# Tuning the lattice parameter c of CaHg (CsCl type) through the share of Hg replaced by Cd

The aim is to find the share of Hg replaced by Cd at which the lattice parameter c of CaHg (CsCl type) reaches 6.472 Å, within 0.005 Å. Calculations with PBEsol in Quantum ESPRESSO 7.5 are used to answer this. Runs can be performed at 0, 33.3, 66.7 and 100 %, and at no settings in between.

At 100 %, the first calculation gives a value of 6.529 Å. The opening run sat at one end of the available settings, and the value it produced was too high. The remaining candidates all lie on one side, so 66.7 % comes next. Its result is 6.498 Å. A straight line through the last two runs reaches the target at about 39 %. The nearest available setting is 33.3 %, which gives 6.469 Å. This meets the target of 6.472 Å within the tolerance, so the search stops after three runs.